**Searching films that contain iron for a wanted net spin moment per atom**

The question was which of 12 films that contain iron had a net spin moment per atom of 2.08 μB, within 0.07 μB. We calculated the net spin moment per atom one candidate at a time, with r2SCAN in the unnamed code. The crystal structures had been relaxed with PBEsol before these calculations. Earlier calculations gave the density of states near the Fermi level of each candidate. The table lists them.

| candidate | crystal structure | film | DOS within 0.2 eV of the Fermi level (states/eV per atom) |
|---|---|---|---|
| MnFe5(100) | P2/m | 7.2 Å | 0.8 |
| Sr3Fe2O5(010) | Immm | 7.6 Å | 0.2 |
| MnFe2Co2(010) | Imm2 | 6.9 Å | 0.8 |
| FeNi3B4(010) | Amm2 | 5.7 Å | 0.4 |
| MnFeNiPt(110) | P4mm | 5.7 Å | 0.6 |
| Fe2Si(001) | I4/mmm | 13.2 Å | 0.7 |
| Fe2Ni(100) | C2/m | 18.4 Å | 0.7 |
| MnFeSeS(11-20) | R3m | 7.0 Å | 0.5 |
| FeGe(001) | P2_13 | 11.5 Å | 0.7 |
| MnFeCo4(001) | – | 8 Å, Mn at the surface | 0.8 |
| Fe5Co4Ni(110) | P4/mmm | 7.9 Å | 0.5 |
| Sr2FeClO3(100) | P4/nmm | 9.7 Å | 0.1 |

For films that contain iron, earlier data linked density of states near the Fermi level and net spin moment per atom. A higher density of states near the Fermi level mostly came with a larger net spin moment per atom. That guided which candidate we tried.

First came MnFeCo4(001). Its net spin moment per atom was 2.24 μB.

Above the target. A crystal with a lower density of states near the Fermi level was needed. We took Fe2Ni(100) (0.7 states/eV per atom), which gave 2.06 μB.

This crystal met the target of 2.08 μB. The search ended.